### Selection among crystals of three elements by minimum direct gap

We sought, among 11 crystals of three elements, one with a minimum direct gap of 0.78 eV, within 0.10 eV. The minimum direct gap was calculated for one candidate at a time, using LDA in GPAW. Structural relaxation had been carried out beforehand with r2SCAN. The mean atomic mass of each candidate is already known and listed below.

```
candidate,structure,mean atomic mass (u)
Al2SiO5,P-1,20.26
LuScO3,R3m,53.58
TaVO5,P2_1/m,44.56
TiIrAs,half-Heusler,105.00
Sn2OF5,C2/m,43.55
YTaO4,C2/c,55.64
Sr2HgN2,I4/mmm,80.77
Zr3GeO8,Amm2,39.52
CaZn3O4,Amm2,37.53
ZrHf3O8,Cmmm,62.89
Zn5Te4Se,Cm,91.63
```

Among crystals of three elements, a higher mean atomic mass has mostly gone with a smaller minimum direct gap in earlier results. The search was guided by this relation.

We began with Sr2HgN2, whose minimum direct gap comes out as 0.91 eV. Next, Zn5Te4Se was chosen for its higher mean atomic mass of 91.63 u, since the previous value was too high. It yields 0.88 eV. No other candidates were needed, because this crystal meets the target of 0.78 eV within the tolerance.